There are 12 crystals that contain gallium to choose from. We want one whose Debye temperature is 621.05 K, within 20.00 K, and we calculate one candidate at a time with PET-OMat-S in UPET.

We start from values found in earlier calculations. The following table gives the volume per atom for each candidate.

```
candidate            volume per atom (Å³)
Al2Ga2InP5 (R3m)                    21.92
GaN (zinc blende)                   11.76
ScAlGa2In2N6 (Cm)                   13.40
TaNbGa6 (P4/mmm)                    16.06
Ga2BSb2As (Imm2)                    23.75
AlGa2AsN2 (Imm2)                    14.70
GaAgHg2Se2S2 (Fmm2)                 26.31
NaGaS2 (I4/mcm)                     20.80
Lu2Ga8Cu (P4/mmm)                   18.32
Sc4GaInN6 (Pmmn)                    11.54
AlGa2PN2 (I-4m2)                    13.93
NaGaHg2Se3S (Cm)                    28.26
```

In earlier results for crystals that contain gallium, crystals with a larger volume per atom mostly show a lower Debye temperature. The choice of candidate follows this trend.

1. The search opens with NaGaS2, whose Debye temperature turns out to be 251.87 K.
2. The result falls short of the target. So we look for a smaller volume per atom and take Sc4GaInN6, with 11.54 Å³. Its result is 675.62 K.
3. From the last two points, a straight line gives a volume per atom of about 12.73 Å³ for the target. We pick ScAlGa2In2N6, whose volume per atom of 13.40 Å³ is nearest, and obtain 494.39 K.
4. The last two results define a straight line. It reaches the target at a volume per atom of roughly 12.10 Å³, so we take GaN, with 11.76 Å³. The result is 614.33 K.

This is within the tolerance of the target, so this crystal is the one we were looking for.